A crystal with an effective electron mass of 0.399 mₑ within 0.020 mₑ is sought among 8 sheets that contain zinc. The calculations, performed one candidate at a time, employ PBE+D3(BJ) in VASP. Previously calculated values of the band gap are available for all candidates and are reported in the table that follows.

```
candidate,form,band gap (eV)
MgZnCl4,3 layers,4.37
Mg2ZnCl6,2 layers,4.88
ZnGa2S4,single layer,1.26
Zn2PI,3 layers,0.97
ZnSn7O8,2 layers,1.27
ZnSnTe2,single layer,1.01
ZnCd3Se4,5 layers,0.93
ZnSn5O6,single layer,2.61
```

For sheets that contain zinc, prior data suggest that the band gap and the effective electron mass rise together: a larger band gap mostly coincides with a larger effective electron mass. This relation is used to guide the search.

The initial candidate, ZnGa2S4, returns an effective electron mass of 0.201 mₑ. The result being too low, the search proceeds to ZnSn5O6, whose band gap of 2.61 eV is larger. It returns 1.347 mₑ. A linear estimate from the two most recent results suggests a band gap of approximately 1.49 eV. The nearest remaining candidate is ZnSn7O8, with 1.27 eV, which yields 0.616 mₑ. Based on the results obtained so far and the rule guiding the search, the desired crystal would be expected to have a band gap between 1.26 eV and 1.27 eV. None of the remaining candidates falls within this interval, so the search concludes without a match after three runs. The closest result was that of ZnGa2S4, at 0.201 mₑ.